Calculations with PBEsol in VASP determine the pressure that brings the mean nearest-neighbour distance of Si7C (P3m1) to 2.1619 Å within 0.0020 Å. The available settings are limited to 0, 1.5, 3 and 6 GPa.

The first run, at 0 GPa, gives 2.1789 Å.

The value so far is too high. Since pressure usually brings the atoms closer together, the next setting is 1.5 GPa, which gives 2.1697 Å.

The last two runs, joined by a straight line, put the target near 2.8 GPa. At 3 GPa, the closest setting available: 2.1610 Å.

The search is complete after three runs, as this result lies within tolerance.

All runs, in the order made:

| pressure (GPa) | mean nearest-neighbour distance (Å) |
|---|---|
| 0 | 2.1789 |
| 1.5 | 2.1697 |
| 3 | 2.1610 |